Finding the share of Y replaced by In that gives YCuO2 (R-3m) a chosen lattice parameter c

For YCuO2 (R-3m), we search for the share of Y replaced by In that gives a lattice parameter c of 17.05 Å, within 0.02 Å, using PBEsol as implemented in VASP. We compute this quantity only at 0, 33.3, 66.7 and 100 %.

Starting at 100 %, we obtain a value of 17.31 Å.

The search starts at one end of the range, where the value turns out too high. The remaining settings all lie on one side, and the run with 66.7 % returns 17.22 Å.

The straight line through the two most recent points crosses the target at roughly 4 %. Running at 0 %, as close as the settings allow, gives 16.93 Å.

Drawing a straight line through the two latest results places the target at about 28 %. At the nearest setting, 33.3 %, we find 17.05 Å.

This result lies within the tolerance, and the search ends.

The complete set of runs, in the order we ran them, is as follows.

| share replaced (%) | c (Å) |
|---|---|
| 100 | 17.31 |
| 66.7 | 17.22 |
| 0 | 16.93 |
| 33.3 | 17.05 |